## Locating a target density among crystals that contain lithium

The aim was to find which of 9 crystals that contain lithium has a density of 3.402 g/cm³ to within 0.100 g/cm³. Candidates were calculated one after another with GPAW 26.7.0 at the PBE level. The table below summarizes the mean atomic mass of the candidates, which was known prior to the search.

```
candidate	structure	mean atomic mass (u)
LiBe2SiGe	P4/nmm	25.14
Na2LiGaAs2	Cmce	45.41
NaLi4Tl3S4	P-43m	66.01
CsRbLi4Cl6	C2/m	38.24
Li6TeC	P-6m2	22.66
LiMn2S4	spinel	35.01
LiSb2	Pa-3	83.49
Li4Cd2SnPb	R-3m	72.31
LiPt	WC type	101.01
```

Among crystals that contain lithium, a higher mean atomic mass has been found in earlier results to go mostly with a higher density, and the selection was guided accordingly.

1. The search was started with LiPt, giving 11.931 g/cm³.
2. The value being above the target, the next candidate was Li6TeC, which has a lower mean atomic mass (22.66 u). It gave 2.405 g/cm³.
3. According to a linear estimate, the target corresponded to a mean atomic mass of about 30.86 u. The next candidate was LiMn2S4 (35.01 u), which gave 3.385 g/cm³.

With this value, the crystal sought was found, and no further candidates were examined.